Locating a chosen bulk modulus within crystals of space group Pm

This section describes how I searched 14 crystals of space group Pm for a bulk modulus of 43.81 GPa (within 6.00 GPa), computing the bulk modulus for each candidate in turn with PET-OMat-S in UPET. Each candidate's volume per atom was already available from earlier calculations. I list them here.

| candidate | volume per atom (Å³) |
|---|---|
| CoNiPt2Ge4 | 15.19 |
| In2Ni3Ag3 | 15.84 |
| Al2CoCu7 | 12.34 |
| CuAg4PdSn2 | 18.03 |
| Ti2V2Si3Sn | 15.49 |
| Co2Ni8PdPt | 11.67 |
| Al3Ga3In2N8 | 12.32 |
| Al4NiCuRhRu | 13.13 |
| ScInN2 | 12.28 |
| HfTi3Si3Ge | 15.85 |
| Ga3In3SbAs4P | 27.17 |
| Ni3OsB4 | 8.62 |
| AlGa2In3Te4S4 | 27.80 |
| PdPt3SiGe3 | 16.42 |

For crystals of space group Pm, earlier calculations show that the bulk modulus mostly falls as the volume per atom rises: a larger volume per atom usually comes with a lower bulk modulus. This guided my choice.

1. Starting with CuAg4PdSn2, I obtain 87.38 GPa.
2. Since the result exceeds the target, the next candidate has a larger volume per atom. I took Ga3In3SbAs4P (27.17 Å³) and obtained 52.02 GPa.
3. A linear estimate from the last two points gives a volume per atom of about 29.29 Å³, so I chose AlGa2In3Te4S4, whose volume per atom of 27.80 Å³ is the nearest among the remaining candidates. This gives 35.35 GPa.

I stopped the search at this point. The results and the search rule put the wanted volume per atom between 27.17 Å³ and 27.80 Å³, but no untried candidate lies in this interval. Of the crystals I computed, Ga3In3SbAs4P came closest, at 52.02 GPa.